# The share of O replaced by F at which MgZnO2 (P3m1) reaches a target distance to the site's neighbours

The aim is to find the share of O replaced by F at which the distance to the site's neighbours of MgZnO2 (P3m1) reaches 2.2133 Å, to within 0.0020 Å. The distance to the site's neighbours is calculated with PBE in Quantum ESPRESSO. Calculations are available only at the following settings: 0, 5.56, 8.33 and 16.67 %.

The first run, at 8.33 %, gives 2.2092 Å. Too low so far. To find out which way to move, a second run is made at 16.67 %, and it yields 2.2142 Å. This value is acceptable, being within the tolerance, and the search concludes with two runs in all.